## Matching a target density within crystals of two elements

I search 12 crystals of two elements for a density of 16.77 g/cm³ ± 0.40 g/cm³, calculating one candidate after another with PBEsol+D3(BJ) in GPAW 26.7.0.

The mean atomic mass is already known for each candidate, as listed below.

```
candidate,structure,mean atomic mass (u)
TaS2,CdI2 type,81.69
CuO,Cccm,39.77
PbO2,rutile,79.73
PtMo,WC type,145.52
TaN,WC type,97.48
MnRh,CsCl type,78.92
SiO2,rutile,20.03
Ti3Sn,Fm-3m,65.58
CrN,zinc blende,33.00
Ni3Ge,Cu3Au type,62.18
TiRh3,Cu3Au type,89.15
CuPd,Cmmm,84.98
```

Guide for the choice: in earlier results for crystals of two elements, crystals with a higher mean atomic mass have mostly had a higher density.

My first run is for Ti3Sn. The density is 6.62 g/cm³.

The result is below the target. Next is PtMo, whose mean atomic mass is higher at 145.52 u. It gives 16.61 g/cm³.

This crystal meets the target, which ends the search after two runs.